Search among crystals that contain aluminium for a set band gap

This memo tracks a search over 14 crystals that contain aluminium. Target band gap: 1.10 eV, within 0.20 eV. Runs use r2SCAN in VASP, one crystal at a time. The input structures had already been relaxed using PBE. Candidates and their known mean atomic mass:

```
candidate            mean atomic mass (u)
Al3As2P (Imm2)                         44
InAlN2 (P-4m2)                         42
Al2Ga3Sb2As3 (R3m)                     73
Hf2VAlO8 (I-4)                         47
Sc2Ta2Al3GaSi4 (C2)                    60
Al6Sb2As3P (P3m1)                      55
AlGaIn2S6 (Cm)                         52
TiAl6Mo (P4/mmm)                       38
Al3Sb2P (I-4m2)                        59
Al3AsP2O12 (C2)                        23
Al5GaN6 (Cm)                           24
ScZn2Al2InO8 (Pm)                      34
LaAlRu (Imma)                          89
TiTaAl4 (Amm2)                         56
```

For crystals that contain aluminium, earlier results show a trend: those with a higher mean atomic mass mostly have a smaller band gap. The search uses this.

Al5GaN6 is calculated first and gives 4.16 eV.

Too high, so we look for a higher mean atomic mass. Al3Sb2P has 59 u. It gives 1.16 eV.

This is the crystal that was looked for. The search ends after two runs.